## Which strain along [001] under uniaxial stress gives FeS2 (Pnnm) the right volume per atom

So, for FeS2 (Pnnm): which strain along [001] under uniaxial stress brings its volume per atom to 13.75 Å³, to within 0.01 Å³? We'll work it out with PBE, using CP2K. We can only run it at -0.8, 0, +0.8 and +1.6 %, so those are the settings to pick from.

The first run, at 0 %, gives 13.62 Å³. We know that stretching a crystal usually gives it more volume. With the current value too low, the sensible next step is +1.6 %, and that gives 13.75 Å³. That's within the tolerance of the target, so we can stop here.